At what strain along [11-20] under uniaxial stress does the Fermi velocity of MoN (NiAs type) come to 6.759 ×10⁵ m/s, within a tolerance of 0.020 ×10⁵ m/s? Calculations with PBE in FLEUR are used to find out. The crystal structures used here had been relaxed beforehand with PBEsol. For this question the available runs cover 0, +1.5, +3 and +4.5 % only.

Starting at 0 %, the calculation gives 6.952 ×10⁵ m/s.

Too high at the extreme setting, so the next run moves inward. At +1.5 % the result is 6.873 ×10⁵ m/s.

A linear estimate from the last two results puts the target near +3.7 %, so the next run is at +3 %, the closest setting available, and gives 6.761 ×10⁵ m/s.

This meets the target of 6.759 ×10⁵ m/s within the tolerance, and the search is complete.